For NbWSeS3 (C2/m), the aim is to locate the biaxial strain in the (100) plane at which the in-plane stress equals -3.746 GPa within 0.400 GPa. The runs below were done with PBE+D3(BJ) in VASP 6.6.1. For this question the available runs cover -1.5, -0.75, +0.75 and +1.5 % only.

Starting at -0.75 %, the calculation gives -1.784 GPa. So far the result is too high. It is known that more stretching needs more tensile stress, so -1.5 % is the natural next step, and it gives -3.661 GPa. The result lies within the allowed deviation from the target, so the search ends after two runs.